This memo records a search for the biaxial strain in the (100) plane at which ZnCr4CuO8 (I-4m2) reaches a volume per atom of 10.370 Å³, give or take 0.020 Å³. All runs use PBEsol in VASP. The settings open to me are 0, +1.2, +2.4 and +3.6 %. Nothing in between can be run.

Starting point: 0 %, with a result of 9.999 Å³. It is known that stretching a crystal usually gives it more volume. The value I have is too low, so I stepped to +2.4 % on the appropriate side and obtained 10.250 Å³. A linear estimate from the last two points puts the target near +3.5 %. I ran the closest setting, +3.6 %, and got 10.357 Å³. That meets the target within tolerance. I ended the search after three runs.